Target transverse speed of sound among crystals of space group C2

Among 14 crystals of space group C2, a crystal with a transverse speed of sound of 1.596 km/s, within 0.100 km/s, is sought. Each candidate is calculated in turn with PBEsol using GPAW.

Values of volume per atom for all candidates are available from previous calculations:

```
candidate      volume per atom (Å³)
LaYNb2O8                       12.8
SiGeSn2Se4S4                   26.7
HfSnSe2S2                      29.0
Zn2Si2As3P                     20.7
Al3GaFe2                       12.7
Nb6As5P                        16.9
Ga3In2As5                      24.9
ZnBeGe2As2P2                   19.8
Li2Ga2TeSe3                    24.7
Ga2CuAgTe2Se2                  25.6
Cs2AlGaS4                      30.2
Si3SnO8                        15.4
AlIn4As3P2                     25.8
GeC3O8                          8.8
```

As a guide, earlier data on crystals of space group C2 show that the transverse speed of sound is mostly lower for those whose volume per atom is larger.

For Ga2CuAgTe2Se2, the first candidate, the transverse speed of sound comes out as 1.948 km/s.

With the result too high, the search turns to a larger volume per atom. HfSnSe2S2, with 29.0 Å³, gives 1.195 km/s.

Linear estimation from the last two results places the target near a volume per atom of 27.2 Å³. The closest remaining candidate is SiGeSn2Se4S4, at 26.7 Å³, which gives 1.596 km/s.

This crystal therefore meets the criterion, and the search stops after three runs.